# Setting the thickness of a film with (100) faces for a target work function in ZrGeTe (P4/nmm)

At which thickness of a film with (100) faces does the work function of ZrGeTe (P4/nmm) reach 4.414 eV, to within 0.008 eV? Calculations with PBE in the unnamed code answer the question. The available runs cover 3.8, 5.8, 7.7 and 9.6 Å and nothing in between.

The first run, at 5.8 Å, gives 4.301 eV. That is too low, and a single run does not show which way to go, so a second run follows at 3.8 Å. It gives 4.411 eV. This result falls inside the tolerance, and the search stops here.